The mean nearest-neighbour distance of CuSbPCl (P3m1) was to be brought to 2.5212 Å, within 0.0010 Å, by choice of the biaxial strain in the (0001) plane. The runs used PBE+D3(BJ) in Quantum ESPRESSO 7.5. No runs were possible between or beyond the listed settings, which were -2.25, -1.5, -0.75 and 0 %.

At -1.5 %, the first run gave 2.5278 Å. So far the value had been too high. It is known that stretching a crystal usually moves its atoms apart. On that basis -2.25 % was chosen next, and it gave 2.5206 Å. This was close enough to 2.5212 Å, and the search was closed after two runs. Interpolating between the runs gave about -2.188 % for exactly 2.5212 Å.